Pressure as a means of adjusting the lattice parameter b of Mg3Zn2Cd3S8 (C2/m)

Calculations with PET-OMat-S in UPET were used to find the pressure at which Mg3Zn2Cd3S8 (C2/m) has a lattice parameter b of 3.6901 Å, within 0.0040 Å. Only the settings 0, 1.5, 3, 4.5 and 6 GPa can be computed.

The initial run at 0 GPa resulted in 3.7440 Å.

So far the result is too high. It is known that pressure usually shortens the lattice parameters. The search therefore moves to 3 GPa. There the value is 3.7026 Å.

A straight line through the last two runs reaches the target at about 3.9 GPa. The nearest available setting is 4.5 GPa, which gave 3.6827 Å.

No available setting meets the tolerance. The results for 3 GPa and 4.5 GPa, two adjacent settings, lie on either side of 3.6901 Å. The better of these is 4.5 GPa, giving 3.6827 Å. Interpolating linearly between them, the target would be reached at about 3.9 GPa.